For TiCoNiSi6 (P3m1), I look for the pressure at which the lattice parameter c comes to 10.70 Å, within 0.01 Å, using PBE in VASP 6.6.1. Keep in mind that the setup allows 0, 2.5, 5 and 7.5 GPa and nothing else.

Starting at 0 GPa, I get a value of 10.86 Å. The value so far is too high. Since pressure usually shortens the lattice parameters, I move to 5 GPa, which gives 10.75 Å. From the last two runs, a linear estimate gives about 7.3 GPa. The nearest available setting is 7.5 GPa, and there I get 10.70 Å. This lies within the tolerance, so I stop the search.